At which pressure does the density of Zr2HfO6 (Immm) come to 8.024 g/cm³, within 0.020 g/cm³? To answer this, PET-OMat-S calculations are run in UPET 0.3.1 at several settings. Only the settings 0, 4, 8, 12 and 16 GPa can be computed.

At 0 GPa, the first calculation gives 7.616 g/cm³. The next setting follows from the fact that pressure raises the density. Since the value so far is too low, the run is made at 4 GPa, and the result is 7.742 g/cm³.

A linear estimate from the last two results places the target near 13.0 GPa. The next run is therefore at 12 GPa, the closest setting available, and it gives 7.972 g/cm³. The change was in the right direction but too small. Moving further, to 16 GPa, gives 8.078 g/cm³. At this point the search stops with no match. The results for 12 GPa and 16 GPa enclose the target of 8.024 g/cm³, but both lie outside the tolerance, and no setting exists between them. The closest result belongs to 12 GPa, which gives 7.972 g/cm³. A straight line through the two results meets the target at about 14.0 GPa.